The question here is simple: which biaxial strain in the (0001) plane gives Co3IrSi4 (R3) a mean nearest-neighbour distance of 2.340 Å, to within 0.001 Å? We answer it step by step with PBE calculations in GPAW 26.7.0. Runs are possible at -3, -2, -1 and 0 %, and at no other settings in between or beyond these.

We begin at −3 %, which gives 2.328 Å. So far the value is too low. Since stretching a crystal usually moves its atoms apart, the next setting to try is −1 %, which gives 2.347 Å. A linear estimate from the last two runs points to about −1.7 %. The nearest setting we can use is −2 %, and it gives 2.340 Å. This lies within the tolerance, so the search is finished after three runs.